Question for this entry: at which share of Se replaced by S does the lattice parameter a of PtSe2 (CdI2 type) come to 3.785 Å (within 0.010 Å)? I answer it with rev-vdW-DF2 runs in VASP 6.6.1. The settings open to me are 0, 25, 50, 75 and 100 %, and nothing else.

Starting at 75 %, I get 3.628 Å. The value is below the target. To find out which way to move, I ran 25 %, which gives 3.728 Å.

Right direction, not far enough. Next is 0 %, further on, which gives 3.785 Å. Close enough to 3.785 Å. Search done.

Here are all the runs described above, in the order I made them.

| share replaced (%) | a (Å) |
|---|---|
| 75 | 3.628 |
| 25 | 3.728 |
| 0 | 3.785 |